**Search over biaxial strain in its plane for a given film height in InSe (single layer)**

This section looks for the biaxial strain in its plane at which the film height of InSe (single layer) is 5.22 Å, within 0.01 Å. All runs use PET-MAD-S 1.6 in UPET. The accessible settings are limited to 0, +1, +2 and +3 %, and no intermediate values can be run.

A first run at +1 % yields 5.31 Å. Too high so far. With only one run the direction is unknown, so +2 % is tried next and gives 5.26 Å. The last two runs, joined by a straight line, put the target near +2.8 %. +3 % is the closest available setting and gives 5.22 Å. That result lies within the tolerance, so the search stops here after three runs.